The task is to find, among 15 crystals of space group Pmn2_1, one whose density equals 7.71 g/cm³ to within 0.30 g/cm³. Candidates are calculated one after another with PBE, using CP2K. The candidates are listed below together with their mean atomic mass, which is known beforehand.

| candidate | mean atomic mass (u) |
|---|---|
| CdSO4 | 34.74 |
| NiIrSi2 | 76.77 |
| TiPdGe2 | 74.89 |
| AuPdGe2 | 112.16 |
| PtIrSi2 | 110.87 |
| ZnGeO2 | 42.50 |
| NiPdSiGe | 66.46 |
| CaSO4 | 22.69 |
| TiCoGe2 | 63.02 |
| ZrTiO4 | 33.85 |
| NbIrS | 105.73 |
| HfWO5 | 63.19 |
| PdIrSi2 | 88.70 |
| TaSO | 76.34 |
| AlCu2Sb | 68.96 |

For crystals of space group Pmn2_1, earlier work suggests a general tendency: where the mean atomic mass is higher, the density is mostly higher as well. The search makes use of this. The first candidate is HfWO5, whose density comes out as 7.33 g/cm³. Since the value is too low, the next candidate should have a higher mean atomic mass. AlCu2Sb, with 68.96 u, gives 6.63 g/cm³. Despite its mean atomic mass, AlCu2Sb leaves the value further from the target than before. The guide is imperfect, and the search goes on from here. With the value below the target, TaSO is chosen for its higher mean atomic mass of 76.34 u. Its result is 8.05 g/cm³. Linear estimation gives a mean atomic mass of about 74.57 u for the target. Among the candidates left, TiPdGe2 lies nearest at 74.89 u, and its result is 7.50 g/cm³. This crystal is therefore the one sought, and the search ends here.